**Controlling the band gap of Ge3SnO8 (Cmmm) through the strain along [010] under uniaxial stress**

To determine the strain along [010] under uniaxial stress at which Ge3SnO8 (Cmmm) attains a band gap of 1.05 eV, within 0.01 eV, a series of PBEsol calculations was carried out in VASP 6.6.1. Calculations are available only at -2.4, -1.2, 0, +1.2 and +2.4 %, so the search is confined to these settings.

Starting at 0 %, the calculation gives 1.15 eV. To learn how the value responds, a second run at +2.4 % follows the first, too high, result. It gives 1.05 eV. That result falls within the tolerance, which brought the search to an end.